Identifying a crystal with a set volume per atom among crystals of three elements

The aim is a volume per atom of 25.607 Å³ (within 0.600 Å³) among 14 crystals of three elements. HSE06 calculations in the unnamed code treat one candidate at a time.

Known values of mean atomic mass for all candidates are given in the following table.

```
candidate  structure  mean atomic mass (u)
Li2CO3      P6_3/mmc                    12
CdBiO3            R3                    74
Al4Sb3As       Pm-3m                    69
SiPbO4         F-43m                    50
WMoN2          P-6m2                    77
ZrTi2C          Cmmm                    50
ZrTiO4          Pmma                    34
CuSiP2         I-42d                    38
CdHgS2           R3m                    94
TiCrN2        P4/mmm                    32
AlCuPd2       I4/mmm                    76
VMoN2          P-6m2                    44
Lu4Se3S        Pm-3m                   121
HfSiC2         P-4m2                    58
```

Within crystals of three elements, previous results link a higher mean atomic mass mostly to a larger volume per atom. The next candidate is chosen with this in mind.

Starting with Al4Sb3As yields 22.048 Å³. A higher mean atomic mass is needed, and CdHgS2 (94 u) is calculated next, returning 25.724 Å³. With this, the crystal sought is found after two runs.